Searching crystals that contain zinc for a target longitudinal speed of sound

Which of 8 crystals that contain zinc has a longitudinal speed of sound of 4.245 km/s, within 0.050 km/s? The longitudinal speed of sound is calculated with PBE in CP2K, one candidate at a time. The following table lists the mean nearest-neighbour distance of each candidate, taken from earlier calculations.

| candidate | structure | mean nearest-neighbour distance (Å) |
|---|---|---|
| ZnS | wurtzite | 2.361 |
| ZrZn2In | P4/mmm | 2.967 |
| ZnPb | CsCl type | 3.192 |
| ZnO | wurtzite | 2.006 |
| ZnCdO2 | R3m | 2.052 |
| ZrZn3 | Fm-3m | 2.780 |
| ZnSe | wurtzite | 2.490 |
| Zn2Ge2AsP3 | C2 | 2.388 |

Since earlier results for crystals that contain zinc show that those with a larger mean nearest-neighbour distance mostly have a lower longitudinal speed of sound, the mean nearest-neighbour distance of each candidate offered a guide to where its longitudinal speed of sound would lie.

The first candidate is ZnPb, and its longitudinal speed of sound comes out as 2.243 km/s. This is below the target, and Zn2Ge2AsP3 is chosen next for its smaller mean nearest-neighbour distance of 2.388 Å. It yields 5.452 km/s. According to a straight line through the last two results, a mean nearest-neighbour distance of about 2.690 Å should meet the target. The closest of the remaining crystals is ZrZn3, with 2.780 Å, which gives 4.216 km/s. This is the crystal sought, since its result meets the target of 4.245 km/s.